# Finding the pressure that gives Sr2ZrHfO6 (P4/mmm) a target lattice parameter a

At which pressure does the lattice parameter a of Sr2ZrHfO6 (P4/mmm) come to 4.1267 Å, within 0.0050 Å? Calculations with r2SCAN in VASP 6.6.1 answer the question. The data set contains runs at 0, 4, 8 and 16 GPa only.

We start at 16 GPa and obtain 4.0216 Å. The value so far is too low. Since pressure usually shortens the lattice parameters, the search moves to 4 GPa, which gives 4.0976 Å. A linear estimate from the last two runs puts the target near −0.6 GPa. We run at 0 GPa, the closest setting available, and obtain 4.1277 Å. This lies within the tolerance, so the search stops.